In this part I wanted to find out which of 15 crystals that contain vanadium has a formation energy of −1.2940 eV/atom, within 0.1000 eV/atom. I calculated the formation energy for one candidate at a time with PBEsol in VASP 6.6.1. The table below lists the mean nearest-neighbour distance of each candidate, taken from earlier calculations.

| candidate | structure | mean nearest-neighbour distance (Å) |
|---|---|---|
| ZrTiVN3 | P3m1 | 2.1185 |
| VWO5 | I4mm | 1.8131 |
| TaV2SbO10 | P4 | 1.7641 |
| VW3CN3 | P3m1 | 2.1456 |
| VInC2 | P6_3mc | 1.9448 |
| ScVGe4 | F222 | 2.6346 |
| ScTaVAlO8 | I-4 | 1.8652 |
| V5PbB2 | I4/mcm | 2.2156 |
| ZrV3N4 | Cmmm | 2.0697 |
| VBiO3 | P4mm | 2.0117 |
| VNi2Sn | Heusler | 2.5824 |
| V2In3As3 | R32 | 2.6395 |
| VInO4 | Cmcm | 1.7801 |
| TiVGe | I4/mmm | 2.5609 |
| Ta5V3N8 | Amm2 | 2.1288 |

Earlier results for crystals that contain vanadium show that those with a larger mean nearest-neighbour distance mostly have a higher formation energy. I used this to guide my choice. My first calculation was for TaV2SbO10, with a result of −2.2528 eV/atom. Since the result was below the target, I moved to a larger mean nearest-neighbour distance and tried ZrV3N4 (2.0697 Å), which gave −1.3155 eV/atom. This crystal is the one I was looking for, so the search ended there.